MgSe (rock salt): the biaxial strain in the plane normal to [111] for a given energy above the undeformed crystal

This search looks for the biaxial strain in the plane normal to [111] that gives MgSe (rock salt) an energy above the undeformed crystal of 8.8 meV/atom ± 0.6 meV/atom. The runs are made with r2SCAN in the unnamed plane-wave code. The available settings are limited to -2.5, -2.08, -1.67, -1.25, -0.83 and −0.42 %.

At −0.83 %, the first calculation gives 1.3 meV/atom.
So far the value is too low. It is known that the energy rises as the crystal is deformed further. This points to −2.08 % as the next setting. The result is 8.5 meV/atom.
This is within the tolerance. The search ends.